## The density of crystals of space group R3m that contain sulfur and the search for a target value

The task is to find, among 11 crystals of space group R3m that contain sulfur, a crystal with a density of 6.04 g/cm³ within 0.10 g/cm³. We calculate one candidate after another with rev-vdW-DF2, using VASP.

The following table gives the mean atomic mass for each candidate, which is known before the search.

| candidate | mean atomic mass (u) |
|---|---|
| GaGeBiS4 | 69 |
| ReSeS | 99 |
| Ge2As2Te4S | 93 |
| MnGa2S4 | 46 |
| Ge2Bi2Te4S | 123 |
| ZnIn2S4 | 60 |
| Ge2Sb2Te4S | 103 |
| Al2SeS | 41 |
| CuPbTeS | 108 |
| SrGeS3 | 51 |
| HgSnS2 | 96 |

Among crystals of space group R3m that contain sulfur, a higher mean atomic mass mostly goes with a higher density, according to earlier results. This guides which candidate I pick next. We start with Ge2Bi2Te4S, whose density comes out at 6.77 g/cm³. To bring the result down, we look for a crystal with a lower mean atomic mass. CuPbTeS, at 108 u, gives 7.21 g/cm³. The rule of thumb fails for CuPbTeS, whose result lies further from the target. Clearly the mean atomic mass does not tell the whole story, and the search goes on. Since the last value is too high, the next candidate is Ge2As2Te4S, with a lower mean atomic mass of 93 u. We obtain 5.78 g/cm³. From a linear estimate based on the last two results, we expect the target near a mean atomic mass of 96 u. The nearest remaining candidate is HgSnS2, at 96 u, which yields 6.06 g/cm³. This matches 6.04 g/cm³ within the tolerance, so the search ends here after four runs.